# Finding the biaxial strain in the (0001) plane that gives RbPb2PBr2 (P-6m2) a desired maximum zone-centre phonon frequency without LO shift

At which biaxial strain in the (0001) plane does the maximum zone-centre phonon frequency without LO shift of RbPb2PBr2 (P-6m2) come to 228.8 cm⁻¹, within a tolerance of 0.6 cm⁻¹? To answer this, a series of PET-MAD-S 1.6 calculations was run in UPET. Calculations are available only at -2, -1, 0, +1 and +2 %, so the answer can be given only in terms of these settings.

The first setting tried is 0 %, which gives 224.2 cm⁻¹. Since the result is too low and the direction of change is not yet known, a second run is carried out at +1 %, which yields 221.3 cm⁻¹. A linear estimate from the two latest runs gives about −1.6 % for the target, and the nearest available setting, −2 %, produces 228.9 cm⁻¹. The target is met at −2 %, where the value comes to 228.9 cm⁻¹, and three runs were needed in all.

All of the calculations mentioned in this section are gathered in the following table, which preserves the order in which they were made.

| strain (%) | max. phonon at Γ, no LO shift (cm⁻¹) |
|---|---|
| 0 | 224.2 |
| 1 | 221.3 |
| −2 | 228.9 |